### Target minimum direct gap of MgZnTe2 (P3m1): scan over thickness of a film with (11-20) faces

The aim was to find the thickness of a film with (11-20) faces at which the minimum direct gap of MgZnTe2 (P3m1) reached 3.627 eV, within 0.020 eV. This was answered with PBE0@PBE calculations in GPAW. Relaxation of the structures had been done with PBE, ahead of the calculations listed here. The set of settings was fixed in advance at 6.7, 8.9, 11.2 and 13.4 Å, so runs could be made at these values only.

At 13.4 Å, the first run gave 3.341 eV. With the first run already at the end of the available settings and its result too low, only one side was left to search. The run at 8.9 Å followed and gave 3.630 eV. With this the target was reached within the tolerance. The search took two runs in total.